Which of 11 crystals that contain gallium has a minimum direct gap of 0.764 eV, within 0.090 eV? To find out, I calculated the minimum direct gap for one candidate at a time. I used PBE in VASP.

The table below lists the volume per atom of each candidate. These values come from earlier calculations.

```
candidate,structure,volume per atom (Å³)
Al4GaInN6,P3m1,11.66
GaB2PN2,P3m1,9.92
GaAlSb2,P-4m2,30.13
Al3Ga2N5,R-3m,8.95
Al3Ga2As5,R3m,23.62
Sr6GaN5,P6_3/mcm,21.33
Ga2BAsN4,Pm,10.62
Y4AlGa3N8,P-4,14.27
LiGaAsCl,I2_12_12_1,23.61
ScGa3O6,P-3m1,11.04
ScGaO3,R-3,11.02
```

Earlier results for crystals that contain gallium show a trend. Those with a larger volume per atom mostly have a smaller minimum direct gap. We use this to guide the choice.

For the first run, I chose LiGaAsCl. Its calculated minimum direct gap is 1.189 eV.

This is too high. The next choice is Al3Ga2As5, which has a larger volume per atom of 23.62 Å³. Its result is 0.861 eV.

The value lies above the target. A crystal with a larger volume per atom is therefore next. This is GaAlSb2, at 30.13 Å³. The result is 0.345 eV.

After three runs, no matching crystal was found. The search rule and the earlier results set the expected volume per atom between 23.62 Å³ and 30.13 Å³. However, no untried candidate has a volume per atom in this interval. The nearest result belongs to Al3Ga2As5, with a value of 0.861 eV.